# Finding the pressure that gives AlCu3 (Fm-3m) its target change in volume per atom

The question for AlCu3 (Fm-3m) is at which pressure its change in volume per atom reaches -3.2 %, within 0.4 %. We answer it with PET-MAD-S 1.6 calculations in UPET. The settings available for runs are 5, 10, 15 and 20 GPa, and only those.

At 20 GPa, the first result is -10.6 %. The starting run used an end-of-range setting, and the result undershot. Only one side is left to try, so 15 GPa comes next, with a result of -8.5 %.

The straight line through the two most recent runs hits the target around 2.4 GPa. At 5 GPa, the nearest available setting, we get -3.3 %. That is inside the tolerance, so the search stops here after three runs.